The goal is a crystal with a band gap of 4.90 eV, within 0.10 eV. The candidates are 12 crystals of space group I-4. We compute them one after another with PBE in Quantum ESPRESSO. The table gives the mean nearest-neighbour distance of the candidates, taken from earlier calculations.

```
candidate,mean nearest-neighbour distance (Å)
Sc2TaNbO8,1.9441
ZnGa2Te4,2.6750
Si5GeC4,1.9596
Ga2CdS4,2.3462
Sc2CdS4,2.4679
TiSnSe4,2.4415
ZnIn2Te4,2.7419
GaInCdSe4,2.5150
NaLaZrHfO6,2.1852
Au2GePbSe4,2.5639
LuTaSi2O8,1.7403
Al4AsP3O16,1.6139
```

Earlier results for crystals of space group I-4 show that a larger mean nearest-neighbour distance mostly goes with a smaller band gap. This trend guides the choice of candidates.

We start with Ga2CdS4, which gives 2.10 eV. Since the value is below the target, we try Al4AsP3O16, with a smaller mean nearest-neighbour distance of 1.6139 Å. This gives 4.85 eV. This crystal is therefore the one sought, and the search ends.